**Finding the share of P replaced by Sb that gives ZnGeP2 (I-42d) a chosen shear modulus**

For ZnGeP2 (I-42d), we look for the share of P replaced by Sb that gives a shear modulus of 44 GPa, to within 1 GPa. Each run is a PBEsol calculation in the unnamed code. Only the settings 0, 25, 50, 75 and 100 % are open to calculation, and no values in between can be tried.

At 75 %, the starting point, the result is 32 GPa. The value is too low, but from one run we cannot tell the direction. So we try 25 %, which gives 44 GPa. This result lies within the tolerance, which completes the search.